Finding a crystal with a chosen band gap among crystals that contain aluminium

We look for a crystal among 15 crystals that contain aluminium whose band gap is 1.02 eV, to within 0.10 eV. Each candidate is calculated in turn with rSCAN, using VASP. The geometries were taken from an earlier relaxation with PBEsol. For all candidates, the mean atomic mass is known in advance. The values are as follows.

```
candidate,mean atomic mass (u)
AlGa2SbP2 (Cm),58.4
ScAlBi2O6 (P-6m2),58.6
AlInP2 (R3m),50.9
ScAlO3 (R32),24.0
Al2GaIn9N12 (P31m),55.2
Al2B3N5 (R3m),15.6
Al2NiRu (P4/mmm),53.4
Al2In2Bi3P (Pmm2),117.7
AlGa3O6 (Cm),33.2
TiAl8Cu2Rh (P422),41.1
TiNbAlO6 (P4_2nm),29.3
Sc2AlP3 (P-6m2),35.0
Al2BAsP2 (P3m1),33.6
Sr2NbAlO6 (P4/mmm),39.1
InAlSb2 (P-4m2),96.3
```

The choice of candidates is guided by earlier results for crystals that contain aluminium, in which a higher mean atomic mass mostly came with a smaller band gap.

We start with AlGa3O6, which gives 3.35 eV.

That is above the target, so we choose AlGa2SbP2, whose mean atomic mass of 58.4 u is higher. It gives 1.05 eV.

It matches the target of 1.02 eV within the tolerance, and the search stops after two runs.